We have 13 films that contain niobium and want one with a surface energy of 1.459 J/m², give or take 0.080 J/m². Each candidate gets its own PBEsol calculation in VASP 6.6.1.

The table below shows the mean nearest-neighbour distance of every candidate, taken from earlier calculations.

```
candidate       crystal structure    film  mean nearest-neighbour distance (Å)
NbAlCoRu(110)                P4mm   6.5 Å                                2.514
TaNb3(110)                  Fm-3m   9.3 Å                                2.747
TaNbP2(010)                  Imm2   5.0 Å                                2.439
NbCuO3(11-20)                R-3c   7.7 Å                                1.871
NbO2(100)                    C2/m  12.2 Å                                1.913
Nb2SnS(010)                  Imm2   3.5 Å                                2.535
HfNb2CN2(010)                Imm2   4.4 Å                                2.157
Ta2NbC3(10-10)              P-3m1  10.9 Å                                2.114
NbWO4(010)                   Cmmm   3.5 Å                                1.960
NbW(010)                     Cmme   6.8 Å                                2.727
TiNbCN(11-20)                 R3m   6.1 Å                                2.040
TaNbP4(010)                    Cm   6.5 Å                                2.377
NbPO5(100)                 P4/nmm   6.5 Å                                1.615
```

Earlier results for films that contain niobium show that those with a larger mean nearest-neighbour distance mostly have a higher surface energy as well. This trend guides the choice of candidates.

The search starts with NbPO5(100). Its surface energy is 1.128 J/m². Since the value lies below the target, we choose NbCuO3(11-20) for its larger mean nearest-neighbour distance, 1.871 Å. Its result is 0.926 J/m². NbCuO3(11-20) goes the wrong way, which shows that the mean nearest-neighbour distance alone does not decide the outcome. We carry on. Since the value lies below the target, we choose Ta2NbC3(10-10) for its larger mean nearest-neighbour distance, 2.114 Å. Its result is 3.663 J/m². A straight line through the last two results puts the target at a mean nearest-neighbour distance of about 1.918 Å. Of the remaining candidates, NbO2(100) comes nearest with 1.913 Å, and it gives 1.433 J/m². That matches the target of 1.459 J/m², and the search ends after four runs.